### Selection of a crystal with a specified minimum direct gap from crystals of space group P6_3/mmc

The aim was to identify, among 13 crystals of space group P6_3/mmc, a crystal whose minimum direct gap equals 2.27 eV to within 0.20 eV. Calculations at the mBJ level were run with VASP for one candidate at a time. Structural relaxation had been performed with r2SCAN before the calculations reported here.

The following table lists the candidates together with their known mean atomic mass.

| candidate | mean atomic mass (u) |
|---|---|
| YAlO3 | 32.8 |
| LuGaO3 | 58.5 |
| C | 12.0 |
| K2CO3 | 23.0 |
| ScInCd2O5 | 51.6 |
| ScZn4AlO7 | 34.3 |
| PbS | 119.6 |
| Li2CO3 | 12.3 |
| Ag2CO3 | 46.0 |
| YInCd2O5 | 56.5 |
| ScAlO3 | 24.0 |
| AlInCd2O5 | 49.6 |
| Na2CO3 | 17.7 |

Among crystals of space group P6_3/mmc, a higher mean atomic mass has mostly been found together with a smaller minimum direct gap in earlier results. The choice of the next candidate is guided by this. The calculations began with ScInCd2O5, whose minimum direct gap came out as 2.62 eV. A result above the target was obtained, so YInCd2O5 was selected, having a higher mean atomic mass of 56.5 u. The calculation gave 2.70 eV. Against expectation, the value for YInCd2O5 lies further from the target. Evidently the mean atomic mass does not determine the outcome alone. The search was continued. Since the last result was too high, a candidate with a higher mean atomic mass was taken. For LuGaO3 (58.5 u), 4.59 eV was obtained. The result for LuGaO3 moved away from the target, contrary to the rule of thumb. The mean atomic mass is therefore not the only factor, and the search was continued. A result above the target was obtained, so PbS was selected, having a higher mean atomic mass of 119.6 u. The calculation gave 2.14 eV. The target of 2.27 eV is thus met within the tolerance, and the search is concluded after four runs.